**A target transverse speed of sound among crystals that contain cobalt**

Which of 13 crystals that contain cobalt reaches a transverse speed of sound of 2.88 km/s, within 0.06 km/s? To answer this, the transverse speed of sound is computed with SevenNet-l3i5 in SevenNet for one candidate at a time. The following table gives the volume per atom of the candidates, taken from calculations made earlier.

| candidate | structure | volume per atom (Å³) |
|---|---|---|
| Fe2Co5NiPt8 | I-42m | 13.25 |
| CoPdGe2 | P2_1 | 14.51 |
| ZrHfCo2Ni2Si4 | C2/m | 13.61 |
| MnCoIr | Imma | 13.75 |
| MnFeCo6 | Fm-3m | 10.98 |
| CoCu3Ag | Imm2 | 13.07 |
| CoNi3Cu8 | Pm-3m | 13.61 |
| Al8Co3Ni5 | Pmmm | 11.96 |
| CoNiRu2 | Pmmm | 12.28 |
| CoNiRu2 | Cm | 12.33 |
| CoIrRu2 | I4/mmm | 13.44 |
| TiCo6Si6 | P6/mmm | 11.77 |
| HfCo4Mo | F-43m | 12.81 |

For crystals that contain cobalt, a larger volume per atom has mostly been found together with a lower transverse speed of sound in earlier results. The search uses this to decide which candidate to calculate next. The search starts with TiCo6Si6, and the calculation gives 3.78 km/s. Since the result lies above the target, a crystal with a larger volume per atom is taken next: HfCo4Mo, at 12.81 Å³, which gives 2.59 km/s. A straight line through the last two results puts the target at a volume per atom of about 12.56 Å³. Of the remaining candidates, CoNiRu2 (Cm) comes closest with 12.33 Å³, and it gives 2.51 km/s. Against the rule of thumb, the result for CoNiRu2 (Cm) lies further from the target than before, so the volume per atom does not account for everything. The search proceeds. With the last result too low, Al8Co3Ni5 is chosen next for its smaller volume per atom of 11.96 Å³. Its calculation gives 2.97 km/s. The linear estimate from the last two results is a volume per atom of about 12.03 Å³. Among those left, CoNiRu2 (Pmmm) lies closest (12.28 Å³) and gives 2.88 km/s. The result matches the target of 2.88 km/s within the tolerance, so the search stops with this crystal.